**Finding the biaxial strain in the (001) plane at which TiO (C2/m) has the wanted density**

At which biaxial strain in the (001) plane does TiO (C2/m) reach a density of 5.144 g/cm³, within 0.010 g/cm³? We settle this with LDA calculations done in SIESTA 5.4.2. We can run the calculation at -1, 0, +1 and +2 %, but not at settings between these values.

At 0 %, the starting point, the result is 5.203 g/cm³. Our current value was too high. Physics helps here: stretching a crystal usually lowers its density. That fixes the side of the next setting, +2 %, and the run there gave 5.078 g/cm³.

A linear estimate from the two most recent runs gives about +0.9 %. The nearest available setting is +1 %, which yields 5.141 g/cm³. This lies close enough to the target value of 5.144 g/cm³, so no further runs are needed.

For reference, all of these runs are collected in the following table in the order they were carried out.

| strain (%) | density (g/cm³) |
|---|---|
| 0 | 5.203 |
| 2 | 5.078 |
| 1 | 5.141 |